**Finding the biaxial strain in the (001) plane that gives CsSnI2Br (P4/mmm) the wanted strain normal to the plane**

Question: which biaxial strain in the (001) plane brings the strain normal to the plane of CsSnI2Br (P4/mmm) to 0.183 %, within 0.030 %? We use PET-OMAD-S calculations in UPET to find out. The available settings are -1.5, -0.75, +0.75 and +1.5 %. No other values can be used.

The search starts at -1.5 %, with a result of 0.331 %. The current value is too high. Because a crystal that is stretched in a plane usually gets thinner across it, the next setting is +0.75 %. This run gives -0.165 %. A straight line through the last two runs reaches the target at about -0.83 %. The nearest available setting is -0.75 %. It gives 0.168 %. At -0.75 % we get 0.168 %. This meets the target of 0.183 %. It took three runs.

The next table shows every run described above, in order.

| strain (%) | normal strain (%) |
|---|---|
| -1.5 | 0.331 |
| 0.75 | -0.165 |
| -0.75 | 0.168 |